## Determination of the thickness of a film with (10-10) faces at which CoAg (R-3m) attains a prescribed density of states near the Fermi level

The following question is considered: at which thickness of a film with (10-10) faces is a density of states near the Fermi level of 1.41 states/eV per atom obtained for CoAg (R-3m), within 0.02 states/eV per atom? It is answered by calculations with PBE in VASP. The settings open to calculation are restricted to 3.9, 4.7, 5.5 and 6.3 Å.

The first run, at 5.5 Å, gives 1.24 states/eV per atom. This falls short of the target, but one run alone does not reveal how the value responds to the setting. A second run at 3.9 Å gives 1.63 states/eV per atom. With the target enclosed by the runs at 3.9 Å and 5.5 Å, the intermediate setting 4.7 Å is chosen next. It gives 1.40 states/eV per atom. This is within the tolerance, and the search ends.